Using PBE in VASP, I searched for the biaxial strain in the (10-10) plane at which TlW3O9 (P6mm) has a density of 8.33 g/cm³, within 0.02 g/cm³. Only the settings -3.6, -2.4, -1.2 and 0 % are open to calculation here.

I started at 0 %, which gives 8.02 g/cm³. So far the value is too low. Since stretching a crystal usually lowers its density, I moved to -2.4 %, which gives 8.34 g/cm³. I accepted this value, since it lies within the tolerance, and made no further runs. Between the runs, an interpolation puts exactly 8.33 g/cm³ at about -2.33 %.